A search among crystals of four elements for a prescribed band gap

Calculations with GLLB-SC in GPAW 26.7.0 are used to identify which of 13 crystals of four elements has a band gap of 13.7 eV, within 0.2 eV. The candidates are treated one at a time. All values refer to crystal structures that had been relaxed with PBEsol in an earlier step. For all candidates, the mean atomic mass is available beforehand. The values are as follows.

```
candidate	structure	mean atomic mass (u)
Al2In2AsP3	Fmm2	56.4
Sr2TaAlO6	P4/mmm	47.9
Cs2PNO6	Pm	40.7
Rb2AgSbCl6	Fm-3m	61.3
Ba2CuClO2	R-3m	67.6
Ga2InSbP2	I-4m2	73.0
Na2HfMoO6	R3	41.6
Al2GaInO6	R3	33.5
Ca4SbBr2N	I-4m2	57.0
Li2NbSbO6	R-3	32.5
CaLiAlF6	P-31c	20.9
Sr2TaAlO6	I4/m	47.9
Ba2ScNbO6	P4/mmm	50.9
```

In earlier results for crystals of four elements, the mean atomic mass and the band gap mostly move in opposite directions: a higher mean atomic mass goes with a smaller band gap. This is used to select candidates. A first calculation for Sr2TaAlO6 (P4/mmm) yields 3.0 eV. As the value falls short of the target, the next candidate is chosen with a lower mean atomic mass. This is CaLiAlF6 (20.9 u), which yields 13.8 eV. This identifies the crystal sought, after two runs.